Search among crystals of three elements for a crystal with a set band gap

Among 10 crystals of three elements, a crystal with a band gap of 2.71 eV, within 0.06 eV, is sought. Candidates are calculated one after the other with revM06 in VASP 6.6.1. Relaxation of the crystal structures was carried out earlier with r2SCAN. The table below lists the known mean atomic mass of each candidate.

| candidate | structure | mean atomic mass (u) |
|---|---|---|
| NbRhSn | half-Heusler | 105 |
| GaAlAs2 | I-42d | 62 |
| Sc2SnTe | I-42d | 84 |
| In2SnTe | I-42d | 119 |
| GaSnBr5 | Immm | 84 |
| GaAlAs2 | P-4m2 | 62 |
| ReTeS | F-43m | 115 |
| NbRhGe | half-Heusler | 89 |
| NbRhPb | half-Heusler | 134 |
| NbRhSi | half-Heusler | 75 |

The selection is guided by a trend seen in earlier results for crystals of three elements: where the mean atomic mass is higher, the band gap is mostly smaller.

A first calculation was made for GaAlAs2 (P-4m2), giving 3.29 eV. Since the result was too high, Sc2SnTe was chosen next for its higher mean atomic mass of 84 u. A value of 2.07 eV was obtained. From a straight line through the last two points, the target is expected at a mean atomic mass of about 72 u. The run was made for NbRhSi, whose mean atomic mass of 75 u is closest, giving 2.70 eV. Since this crystal meets the target, it is taken as the result of the search, which required three runs.